The task is to find the biaxial strain in the (001) plane that gives LiH (rock salt) an in-plane stress of 1.7 GPa within 0.2 GPa. Each run is a PBEsol calculation in Quantum ESPRESSO. Runs are restricted to the following settings: -2, -1, +1 and +2 %.

The first run, at −2 %, gives −2.2 GPa. So far the value is too low. The next setting follows from the fact that more stretching needs more tensile stress, which points to +1 %. Its result is 0.9 GPa. Drawing a straight line through the last two results gives roughly +1.8 %. The next run is at +2 %, the nearest available setting, and gives 1.8 GPa. This is close enough to 1.7 GPa, and the search ends after three runs.